The aim here is to find the biaxial strain in the (010) plane at which ZnPdO2 (Pmna) has a strain normal to the plane of -1.655 % to within 0.300 %. We address this with PBE in VASP. Runs are available at -2, -1, +1 and +2 % and at no other settings.

A first run at -2 % returns 3.109 %.

The value so far is too high. Since a crystal that is stretched in a plane usually gets thinner across it, the next run moved to +1 %, which gave -1.585 %.

This is within the tolerance of the target value, so the search ends here after two runs.